## Search among crystals of space group Pmc2_1 for a chosen minimum direct gap

The question here is which of 10 crystals of space group Pmc2_1 has a minimum direct gap of 2.582 eV, within 0.070 eV. The minimum direct gap was calculated with PBE in Quantum ESPRESSO, for one candidate at a time. For each candidate, the formation energy is already known from earlier calculations, as listed below.

| candidate | formation energy (eV/atom) |
|---|---|
| GaInP2 | -0.31 |
| TaVO5 | -2.49 |
| TiWO5 | -2.43 |
| HfWO5 | -2.63 |
| TaNbCu2S6 | -0.77 |
| Cu2ICl | -0.30 |
| GaAlN2 | -0.93 |
| InAlN2 | -0.61 |
| AlGaPN | -0.55 |
| ScGaN2 | -1.02 |

In earlier results for crystals of space group Pmc2_1, the formation energy and the minimum direct gap mostly move in opposite directions, so that a higher formation energy goes with a smaller minimum direct gap. We use this to pick candidates.

1. We started with GaInP2, which gives 0.818 eV.
2. This is below the target, so we turned to TiWO5, whose formation energy of -2.43 eV/atom is lower. Its result is 2.332 eV.
3. The value lies below the target. A crystal with a lower formation energy is therefore next: HfWO5, whose formation energy is -2.63 eV/atom. It gives 2.553 eV.

This crystal therefore meets the requirement, and no further candidates need to be calculated.